The search covers 12 crystals of three elements, looking for a longitudinal speed of sound of 6.135 km/s give or take 0.100 km/s. Each candidate is calculated in turn, with MACE-MPA-0 in MACE 0.3.16. Each candidate has a known mean nearest-neighbour distance from earlier calculations. They are as follows.

| candidate | mean nearest-neighbour distance (Å) |
|---|---|
| Mn2FeNi (P4/mmm) | 2.4919 |
| Zr6NbN7 (R-3m) | 2.2876 |
| BaSnO3 (cubic perovskite) | 2.2654 |
| Mg4CdO5 (R-3m) | 2.1574 |
| Sc3Sb2S (P-3m1) | 2.7976 |
| AlInO3 (cubic perovskite) | 2.0219 |
| YAsO3 (R3m) | 1.9037 |
| Sr3SiS (Imma) | 2.9621 |
| Sr3SO2 (P-3m1) | 2.7108 |
| NbAl5Ni4 (P4/mmm) | 2.5280 |
| TiNbMo2 (Heusler) | 2.7811 |
| LaGa5Co (P4/mmm) | 2.6759 |

Among crystals of three elements, a larger mean nearest-neighbour distance has mostly gone with a lower longitudinal speed of sound in earlier results. The search uses this as a guide, within crystals of three elements. The search starts with Sc3Sb2S, whose longitudinal speed of sound comes out at 4.945 km/s. That is too low, so next comes a crystal with a smaller mean nearest-neighbour distance: Mn2FeNi, at 2.4919 Å. It gives 5.277 km/s. Since the value is too low, BaSnO3 is chosen for its smaller mean nearest-neighbour distance of 2.2654 Å. Its result is 5.945 km/s. A straight line through the two latest results meets the target at a mean nearest-neighbour distance of about 2.2010 Å. Mg4CdO5 (2.1574 Å) is the nearest still untried, and it gives 7.537 km/s. Nothing suitable turned up in four runs. The guiding rule, applied to the results to date, places the mean nearest-neighbour distance between 2.1574 Å and 2.2654 Å. No untested candidate lies in that interval. The closest value was that of BaSnO3, at 5.945 km/s.